The target is a band gap of 7.275 eV (within 0.005 eV) for CaF2 (fluorite). Calculations with PBEsol in the unnamed plane-wave code locate the required strain along [110] under uniaxial stress. The accessible settings are limited to -2, -1, 0, +1 and +2 %.

The first run, at 0 %, gives 7.247 eV. The value falls short of the target. Since a single run gives no direction, we try +1 % next, obtaining 7.209 eV. From a straight line through the two latest results, the target lies near -0.7 %. We use -1 %, the closest setting, and obtain 7.261 eV. The linear estimate from the last two runs is about -1.5 %. At -2 %, nearest to it, the result is 7.273 eV. This lies within the tolerance of the target, so the search ends after four runs.